There are 8 crystals of the Cu3Au type to choose from. The aim is a net spin moment per atom of 1.168 μB, within 0.030 μB. Candidates are calculated one after the other with LDA in Quantum ESPRESSO. The table below gives the volume per atom of each candidate, taken from earlier calculations.

| candidate | volume per atom (Å³) |
|---|---|
| MnNi3 | 10.319 |
| MnPt3 | 14.133 |
| FeCo3 | 10.173 |
| Ni3Pt | 11.307 |
| MnZn3 | 12.205 |
| Co3Ni | 10.038 |
| FeNi3 | 10.242 |
| MnPd3 | 13.839 |

For crystals of the Cu3Au type, earlier results indicate that the volume per atom and the net spin moment per atom tend to move in opposite directions. This informs which candidate to try. The search starts with MnNi3, which gives 1.036 μB. The result lies below the target. We therefore turn to a crystal with a smaller volume per atom: Co3Ni, at 10.038 Å³. Its value is 1.378 μB. A straight line through the two latest results suggests a volume per atom of about 10.211 Å³. Since FeNi3 lies nearest, at 10.242 Å³, it is calculated next. The value is 1.158 μB. With this result the target is met. The search ends here.